# Finding the biaxial strain in the (0001) plane that gives ZrWC2 (P-6m2) the wanted Fermi velocity

Using PBEsol in GPAW 26.7.0, I vary the biaxial strain in the (0001) plane until the Fermi velocity of ZrWC2 (P-6m2) is 3.11 ×10⁵ m/s to within 0.01 ×10⁵ m/s. Runs are possible at -1.2, 0, +1.2 and +2.4 % and at no other setting.

At +2.4 % the result is 2.95 ×10⁵ m/s. My starting point was already at the end of the range, and the result there was too low. That leaves only one direction to go, so the next run was +1.2 %, which gave 3.01 ×10⁵ m/s. The linear estimate from the last two runs is about −0.8 %. I used −1.2 %, the closest setting, and got 3.23 ×10⁵ m/s. By a straight line through the last two results, the target lies at about +0.1 %. I ran the nearest setting, 0 %, and got 3.11 ×10⁵ m/s. Close enough to 3.11 ×10⁵ m/s. Search done.